**Matching a target Debye temperature among crystals that contain nitrogen**

The task is to find, among 12 crystals that contain nitrogen, one with a Debye temperature of 537.8 K ± 8.0 K. Candidates are calculated one by one with PET-OMAD-S in UPET 0.3.1.

The mean atomic mass of each candidate is listed below. These values are already known.

| candidate | mean atomic mass (u) |
|---|---|
| NbMo2CN2 (P3m1) | 54.1 |
| Zr2TiN3 (P2/m) | 45.4 |
| Ti2Nb2CN3 (P4mm) | 41.9 |
| Zr3WN4 (P-6m2) | 64.2 |
| Hf2TiN3 (I4/mmm) | 74.5 |
| Zr3Ta2Nb2N7 (R3m) | 65.7 |
| TaNb4VN6 (Amm2) | 57.3 |
| Ti2VMoN2 (Imm2) | 45.1 |
| HfVCN (R3m) | 63.9 |
| Hf3CN2 (P6_322) | 95.9 |
| TaNbN (P4/nmm) | 96.0 |
| TiTaN2 (P-6) | 64.2 |

Earlier results for crystals that contain nitrogen show that a higher mean atomic mass mostly goes with a lower Debye temperature. This guides the choice among the candidates.

The search starts with Ti2VMoN2, whose Debye temperature is 550.2 K. The result is above the target, so a crystal with a higher mean atomic mass comes next. This is Zr2TiN3, with 45.4 u. Its result is 662.8 K. Against the rule of thumb, Zr2TiN3 moved the result further from the target. The mean atomic mass alone does not settle it. The search continues. To bring the value down toward the target, we try a higher mean atomic mass. Zr3Ta2Nb2N7, at 65.7 u, gives 538.5 K. This crystal meets the target of 537.8 K. The search stops here.